At which pressure does the lattice parameter c of LiBC (P6_3/mmc) reach 6.88 Å, within 0.02 Å? Calculations with r2SCAN in VASP answer this. The calculations can be done at 0, 3, 6 and 12 GPa only.

The search begins at 0 GPa, with a result of 7.00 Å. The current result is too high. Because pressure usually shortens the lattice parameters, the search turned to 6 GPa, which gave 6.77 Å.

A straight line through the last two runs reaches the target at about 3.1 GPa. The nearest available setting is 3 GPa. It gives 6.88 Å. This meets the target of 6.88 Å within the tolerance. The search ends after three runs.